Which of the 12 crystals of space group P4/mmm has a transverse speed of sound within 0.10 km/s of 1.89 km/s? I calculated the candidates in turn with rev-vdW-DF2, using CP2K 2026.2.

Earlier calculations provide the mean nearest-neighbour distance for every candidate, as shown in the following table.

```
candidate  mean nearest-neighbour distance (Å)
Sn2TeSe                                 3.1452
Ge2TeS                                  2.9001
LaSnPb2                                 3.5021
ZrNbCN                                  2.2583
TiNbN2                                  2.1705
TiNbCN                                  2.1862
HfTiN2                                  2.1930
Ge2TeSe                                 2.9399
Pb2TeS                                  3.1821
AgPt                                    2.7760
HfNbCN                                  2.2387
Ag3Au                                   2.8959
```

The choice of the next candidate is guided by earlier results for crystals of space group P4/mmm, in which a larger mean nearest-neighbour distance mostly coincided with a lower transverse speed of sound. For the first candidate, LaSnPb2, the transverse speed of sound comes out as 1.47 km/s. That is too low, so the next candidate should have a smaller mean nearest-neighbour distance: Pb2TeS, at 3.1821 Å. It gave 1.88 km/s. This crystal is accordingly the one that was being looked for, and no further candidates need to be examined.